**Which of the crystals of two elements reaches the wanted transverse speed of sound**

Among 8 crystals of two elements, the aim is to find a crystal with a transverse speed of sound of 3.192 km/s, within 0.070 km/s. Each candidate is calculated in turn, using optB88-vdW in CP2K. The following table lists the known mean atomic mass of each candidate.

| candidate | structure | mean atomic mass (u) |
|---|---|---|
| NbC | rock salt | 52.5 |
| ZrZn | CsCl type | 78.3 |
| SnC | zinc blende | 65.4 |
| YCd | CsCl type | 100.7 |
| AuPt | P4/mmm | 196.0 |
| NbAs | I4_1md | 83.9 |
| HfN | rock salt | 96.2 |
| ScPt3 | Cu3Au type | 157.5 |

Among crystals of two elements, earlier results show that those with a higher mean atomic mass mostly have a lower transverse speed of sound. This guides the choice of the next candidate.

For SnC, the first crystal calculated, the transverse speed of sound is 3.698 km/s. Since the result lies above the target, a crystal with a higher mean atomic mass is taken next: NbAs, at 83.9 u, which gives 3.217 km/s. With this value the crystal meets the requirement, and no further candidates need to be calculated.